### Finding the share of Ge replaced by Sn that gives Si3Ge3N8 (Cc) a chosen transverse speed of sound

Our task concerns Si3Ge3N8 (Cc). We look for the share of Ge replaced by Sn at which its transverse speed of sound is 3.94 km/s, within 0.07 km/s. The calculations use PBEsol and run in the unnamed code. Only the following settings can be chosen for a run: 0, 33.3, 66.7, 83.3 and 100 %.

First we try 0 %. We obtain 5.01 km/s. The first run sat at one end of the range of settings, and its result came out too high. That leaves settings on one side only. The next run, at 66.7 %, gives 4.15 km/s. Draw a straight line through the last two runs. It reaches the target at about 83 %. The nearest available setting is 83.3 %, which gives 3.91 km/s. That is what we wanted. The target of 3.94 km/s is reached within the tolerance, and the search ends after three runs.